### The pressure at which AlP (zinc blende) reaches a chosen volume per atom

Using PBE+D3(BJ) in CP2K, we calculate the volume per atom of AlP (zinc blende) at several values of the pressure until it reaches 20.19 Å³, within 0.06 Å³. Calculations are available only at 0, 1.5, 3 and 6 GPa, so the answer has to be chosen from among these settings.

We begin at 6 GPa and obtain 19.02 Å³. The result up to now is too low. It is known that pressure lowers the volume per atom, so the setting should be changed in that sense, and we therefore try 3 GPa, obtaining 19.57 Å³. On a straight line through the last two points, the target lies at about -0.4 GPa. The closest setting we can use is 0 GPa, and there the result is 20.20 Å³. That is close enough to the target, and the search is complete after three runs.